Out of 9 crystals of space group P-3m1, we want the one with a volume per atom of 26.6 Å³, within 0.5 Å³. Calculations use PBE+D3(BJ) in VASP 6.6.1 and treat one candidate at a time. Below is the mean atomic mass of each candidate, known before the search starts.

```
candidate  mean atomic mass (u)
ZnAl2GeO6                    29
ZrPtS4                       69
Al2S3                        30
MnAg2SiO4                    45
Hf2VS6                       67
GeSn3Se8                     88
ZrTeSe                       99
Zr3HfSe8                     90
BSbP2                        49
```

For crystals of space group P-3m1, earlier results suggest a simple rule: a higher mean atomic mass usually means a larger volume per atom. We let this rule steer the search. The first calculation, for BSbP2, gives 16.9 Å³. As the value falls short of the target, the next candidate is chosen with a higher mean atomic mass. This is Zr3HfSe8 (90 u), which yields 24.3 Å³. With the value too low, the next choice is ZrTeSe, which has a higher mean atomic mass of 99 u and gives 26.5 Å³. The search ends here, since this is the crystal we wanted.